Our task is to find, among 17 crystals of space group Cm, a crystal whose shear modulus is 39 GPa, within 5 GPa. Each candidate is calculated in turn with PET-MAD-S 1.6, using UPET. We start from values of volume per atom that were already calculated for every candidate:

```
candidate     volume per atom (Å³)
Pt2TeSe2S                   22.644
Hf2Ti2SeS7                  21.656
Mg2Cd4Te5S                  32.646
Sb4As2PNF2                  22.974
Mg10Al3In                   21.548
Cd10TeSe8S                  29.054
ZrHf                        23.054
Rb2K2Se3S3                  31.117
Sc2AlGaS6                   20.372
Al2Ga2P3N                   17.515
Al4In2Sb4AsP                28.474
GaIn5As3N3                  20.357
Ga2In2SbAsP2                25.614
Zr3Hf3CN5                   11.940
Li2HgSiTeSe3                25.579
ZnCd2Te3                    32.854
Nb3W3C5                     11.439
```

Among crystals of space group Cm, a larger volume per atom has mostly gone together with a lower shear modulus in earlier results, and this guides our choice.

Our first candidate, Al2Ga2P3N, has a shear modulus of 62 GPa. The value lies above the target. Moving to a larger volume per atom, we calculate Sc2AlGaS6, whose volume per atom is 20.372 Å³, and get 25 GPa. The last two results, joined by a straight line, reach the target at a volume per atom of roughly 19.291 Å³. GaIn5As3N3, with 20.357 Å³, is the nearest candidate left, and its result is 39 GPa. The search is finished, since this crystal comes close enough to 39 GPa. It took three runs.